Search over number of layers for a chosen minimum direct gap of GaInSeS (R3m)

Which number of layers gives GaInSeS (R3m) a minimum direct gap of 3.487 eV, within 0.080 eV? Each run is a PBE0@PBE calculation in GPAW 26.7.0. Structures were relaxed beforehand with PBE+D3(BJ). Only the settings 1, 2, 3 and 4 layers are open for runs.

Starting at 2 layers, the result is 2.679 eV. Below target. To find the direction, a second run at 3 layers: 2.193 eV. That went the wrong way. Trying 1 layer instead gives 3.498 eV. That is near enough to 3.487 eV, so the search ends after three runs.